From 9 crystals of space group Amm2, a crystal is to be identified whose minimum direct gap is 3.038 eV, within 0.090 eV. The minimum direct gap is obtained one candidate at a time from PBE calculations in VASP.

The volume per atom of each candidate is known from earlier calculations and is listed below.

| candidate | volume per atom (Å³) |
|---|---|
| Ba2SrZr3O9 | 14.941 |
| ZrHf2SnO8 | 11.519 |
| SnPN3 | 14.078 |
| MgCd2HgTe4 | 35.938 |
| Zn3CdSe4 | 25.139 |
| KNa2Se3 | 29.825 |
| Al4SbAs2P | 24.419 |
| CaTi2PbSeO5 | 15.957 |
| Na5LiS6 | 21.953 |

Among crystals of space group Amm2, the minimum direct gap has in earlier results mostly fallen as the volume per atom rises, and the search is guided accordingly.

1. For Al4SbAs2P, the first candidate, the calculation gives 0.679 eV.
2. The value is too low. Taking ZrHf2SnO8 next, whose volume per atom is 11.519 Å³ and thus smaller, gives 3.027 eV.

This lies within the tolerance, and the crystal is accordingly the one sought.